### Finding the pressure that gives ZnPbS2 (P-6m2) a chosen minimum direct gap

The task is to find the pressure at which the minimum direct gap of ZnPbS2 (P-6m2) reaches 0.92 eV, within 0.02 eV. We answer this with rev-vdW-DF2 calculations in Quantum ESPRESSO 7.5. The workflow can run calculations only at 0, 0.5, 1 and 1.5 GPa.

Our first setting is 0 GPa. The result is 1.11 eV. With the first result too high and the first setting already at the edge of the range, there is only one direction left to search. Running 0.5 GPa next gives 1.04 eV. From a straight line through the last two points, the target should lie near 1.36 GPa. The nearest setting we can use is 1.5 GPa, and it gives 0.87 eV. A linear estimate based on the last two runs points to about 1.21 GPa. At 1 GPa, the closest setting available, we obtain 0.99 eV. No available setting meets the tolerance. The neighbouring settings 1 GPa and 1.5 GPa bracket the target of 0.92 eV, yet both miss it. Of these, 1.5 GPa comes closest with 0.87 eV. Interpolating linearly between their results puts the target at about 1.29 GPa.